Which strain along [111] under uniaxial stress gives MgTe (rock salt) a density of 4.872 g/cm³? A result within 0.005 g/cm³ counts as a hit. Runs are made with r2SCAN+D3(BJ)+SOC in the unnamed code. Settings in between cannot be run. The allowed settings are -2, -1, 0, +1 and +2 %.

The first run is at 0 %. It gives 4.897 g/cm³. The result so far is too high. We know that stretching a crystal usually lowers its density. So the next run uses +1 %. It gives 4.870 g/cm³. The tolerance is met. The search took two runs in total. The runs can be interpolated. Exactly 4.872 g/cm³ then corresponds to about +0.93 %.